## Tuning the volume per atom of H2C9S2I2N2 (P-1) through the pressure

For H2C9S2I2N2 (P-1), we look for the pressure that brings the volume per atom to 12.9 Å³, allowing a tolerance of 0.1 Å³. Each run is an rVV10 calculation in the unnamed code. Calculations can be run only at the settings 0, 2, 4 and 6 GPa.

The first run, at 0 GPa, gives 15.7 Å³. We know that pressure lowers the volume per atom. With the current value too high, this points to 4 GPa as the next setting, and the run there gives 13.4 Å³. The direction was right, but the target is not yet reached. Going on to 6 GPa, we obtain 12.8 Å³. This value is close enough to the target, so the search is finished. An interpolation between the runs places 12.9 Å³ exactly at about 5.67 GPa.